Tuning the volume per atom of Cu7Ag (P-6m2) by biaxial strain in the (10-10) plane

The aim is to find the biaxial strain in the (10-10) plane at which Cu7Ag (P-6m2) has a volume per atom of 12.519 Å³, within 0.020 Å³. Method: EAM in LAMMPS. The available settings are -1.5, -0.75, 0, +0.75 and +1.5 %, and no others can be run.

At 0 % the result is 12.602 Å³.

−1.5 % comes next, because stretching a crystal usually gives it more volume and the value so far is too high. It gives 12.424 Å³.

A linear estimate from the last two runs puts the target near −0.70 %. The closest setting, −0.75 %, gives 12.511 Å³.

This is within the tolerance of the target, so the search ends.